Goal: find the biaxial strain in the (001) plane at which the band gap of ZrHfO4 (P-4m2) reaches 5.77 eV, within 0.02 eV. Calculations with G0W0@LDA in ABINIT 10.8.3. Before this step, each structure was relaxed with PBEsol. Only 0, +0.5, +1 and +1.5 % are open for calculation.

First run at +1 % gives 5.89 eV. Above target. One run does not show which way to go, so +1.5 % is tried next: 5.78 eV. The target is met within tolerance after two runs. No further runs.